Search for a target elastic constant C33 among crystals of space group P4/mmm

The elastic constant C33 of 11 crystals of space group P4/mmm is calculated one candidate at a time, with SevenNet-0 in SevenNet, until one comes within 10 GPa of 301 GPa. The mean nearest-neighbour distance of each candidate, known from earlier calculations, is listed in the following table.

```
candidate   mean nearest-neighbour distance (Å)
TiTaW2                                   2.7786
Al2NiRh                                  2.5596
CaYPS                                    2.8412
Mg6CdSn                                  3.1367
Fe2CoPd                                  2.5019
Al2CuIr                                  2.6153
SrCaSn2O6                                2.2090
LaTiAl2O6                                1.9866
Cs2LuTa2O8                               2.2937
Ba2HfTiO6                                2.2044
TaCo2Cu                                  2.5071
```

Previous results for crystals of space group P4/mmm show mean nearest-neighbour distance and elastic constant C33 varying in opposite directions in most cases, those with a larger mean nearest-neighbour distance having a lower elastic constant C33. This was used to direct the search.

The first candidate is TiTaW2, with a calculated elastic constant C33 of 268 GPa. The value falls short of the target. The next candidate therefore has a smaller mean nearest-neighbour distance: Al2CuIr, at 2.6153 Å, which gives 204 GPa. For Al2CuIr, the value departs from the target against the expected trend. This shows that other factors besides the mean nearest-neighbour distance play a part. The search continues. Since the result is too low, Cs2LuTa2O8 is chosen next for its smaller mean nearest-neighbour distance of 2.2937 Å. Its calculated value is 66 GPa. Cs2LuTa2O8 does not follow the rule of thumb, as its result lies further from the target. Factors other than the mean nearest-neighbour distance thus contribute. The search proceeds. To raise the result, a candidate with a smaller mean nearest-neighbour distance is selected: LaTiAl2O6 (1.9866 Å), giving 363 GPa. To lower the result, a candidate with a larger mean nearest-neighbour distance is selected: Ba2HfTiO6 (2.2044 Å), giving 295 GPa. Its value lies within the tolerance, and it is thus the crystal sought.